This section determines which share of Se replaced by S brings the lattice parameter a of InCuSe2 (I-42d) to 5.495 Å within 0.010 Å, using r2SCAN+D3(BJ) in the unnamed plane-wave code. Calculations are available only at 0, 25, 50, 75 and 100 %.

At 50 %, the starting point, the value is 5.630 Å.

A value above the target after one run leaves the direction open, so the next run is placed at 100 %. The result is 5.492 Å.

This meets the target 5.495 Å within the tolerance, and no further run is needed.